The target is a density of 5.47 g/cm³, within 0.10 g/cm³, among 12 crystals that contain aluminium. Calculations with PET-OMAD-S+D3(BJ) in UPET 0.3.1 were done for one candidate at a time.

The mean atomic mass of each candidate is already known and is listed in the table below.

```
candidate          mean atomic mass (u)
Al2Fe (I4/mmm)                    36.60
AlIn2SbAs2 (Imm2)                 88.04
AlIn4Sb3P2 (R3m)                  91.35
Al5AsP4 (R3m)                     33.37
Al4Te2SeS (P3m1)                  59.27
Al4Sb3As (Pmm2)                   68.52
AlGa5Sb6 (P3m1)                   92.18
AlGaInP3 (P1)                     50.74
Ga3AlN4 (Pm)                      36.52
Al4GaP5 (Cm)                      33.25
ScAlN2 (P3m1)                     24.99
AlB5N6 (P31m)                     13.76
```

Earlier results for crystals that contain aluminium show that those with a higher mean atomic mass mostly have a higher density, and this was used to guide the choice of candidates.

The first candidate is AlIn4Sb3P2, and its density comes out as 5.31 g/cm³. Since the result is too low, I moved to AlGa5Sb6, whose mean atomic mass is higher at 92.18 u, and this gives 5.54 g/cm³. This is within the tolerance, so this crystal is the one that was being looked for.